Pressure required for a target volume per atom in Li2AgP (P6_3/mmc)

This record addresses the following question: at which pressure does the volume per atom of Li2AgP (P6_3/mmc) reach 15.7 Å³, within 0.1 Å³? The answer is determined by calculations with r2SCAN in GPAW 26.7.0. Calculations are available only at the following settings: 0, 1.5, 3 and 4.5 GPa.

A first calculation at 1.5 GPa gives 15.3 Å³.
As pressure lowers the volume per atom, and the value obtained so far was too low, the search continued with 0 GPa. The result was 15.7 Å³.
This is within the tolerance, and the search ends here.